## Finding the strain along [010] under uniaxial stress that gives Ga3As2P (Cm) a chosen transverse strain

This search uses GFN1-xTB in tblite to find the strain along [010] under uniaxial stress at which Ga3As2P (Cm) reaches a transverse strain of -0.3 % within 0.1 %. Keep in mind that the search is limited to the settings -2, -1, +1 and +2 %, because runs can only be carried out at these.

At +2 %, the starting point, the calculation yields -0.6 %. The result so far is too low. Since a crystal that is stretched in one direction usually shrinks across it, the next setting should lie on the side that corrects this, so we ran -1 %, which gave 0.3 %. Assuming the result changes linearly through the last two runs, the target lies at about +1.0 %. Using the nearest possible setting, +1 %, we obtain -0.3 %. This result meets the target within the tolerance, so we stopped the search at this point.